**Screening crystals of space group P4/mmm by volume per atom**

Among 9 crystals of space group P4/mmm, we search for a volume per atom of 11.6 Å³, with a tolerance of 0.5 Å³. The volume per atom is calculated for one candidate after another, with r2SCAN in VASP. The mean atomic mass of each candidate is already known. It is listed below.

```
candidate,mean atomic mass (u)
MgCdO2,42
TaRuCN,77
NbSnPb2O6,72
ZrTiSn2O6,47
BaYFe2O5,46
AlGaFe2Co4,56
SnPbTeS,121
GaInSe2,86
SbSe3,90
```

Among crystals of space group P4/mmm, a higher mean atomic mass mostly goes with a larger volume per atom. This is known from earlier results. It guided my choice.

First we calculate ZrTiSn2O6. It gives 13.1 Å³. The value is too high, so the next crystal needs a lower mean atomic mass. We try MgCdO2 (42 u) and get 11.6 Å³. That matches the target of 11.6 Å³ within the tolerance. The search ends with this crystal.